SnS2 (CdI2 type): the strain along [1-100] under uniaxial stress for a given mean nearest-neighbour distance

The question is which strain along [1-100] under uniaxial stress brings the mean nearest-neighbour distance of SnS2 (CdI2 type) to 2.567 Å within 0.001 Å. It is answered by runs with PBEsol+D3 in SIESTA. The available settings are limited to -2.25, -1.5, -0.75 and 0 %.

The first run, at 0 %, gives 2.591 Å.

So far the value is too high. It is known that stretching a crystal usually moves its atoms apart. This points to -1.5 % as the next setting. The result is 2.574 Å.

The linear estimate from the last two runs is about -2.12 %. The next run uses the nearest available setting, -2.25 %, and gives 2.567 Å.

This matches the target of 2.567 Å within the tolerance. The search stops here.